With r2SCAN in the unnamed plane-wave code, 11 crystals that contain scandium are calculated one at a time until a formation energy within 0.10 eV/atom of -3.27 eV/atom is found. Known mean atomic mass of the candidates:

| candidate | structure | mean atomic mass (u) |
|---|---|---|
| Sc2AlGaO6 | R3 | 28.26 |
| ScHfAl | P4/nmm | 83.48 |
| ScWO4 | Cmmm | 48.80 |
| Y5Sc3In4N12 | I-4m2 | 50.28 |
| ScVMo2 | P2/m | 71.95 |
| Lu3ScAl2Ga2O12 | R3 | 47.76 |
| ScHf3N4 | Pm-3m | 79.56 |
| Sc2GeTe2S2 | Imm2 | 68.84 |
| Mg2Sc6C | Fm-3m | 36.71 |
| Sc4Al3InN8 | P2/m | 30.48 |
| Sc3AuRu2 | P4/mmm | 89.00 |

Earlier work on crystals that contain scandium shows that a higher mean atomic mass is mostly found together with a higher formation energy, and this is used to direct the search.

The first candidate is Y5Sc3In4N12, and its formation energy comes out at -1.29 eV/atom. Above target. Next: Sc2AlGaO6, lower mean atomic mass (28.26 u). Result: -3.20 eV/atom. The result matches the target of -3.27 eV/atom, so this crystal is the one looked for, found after two runs.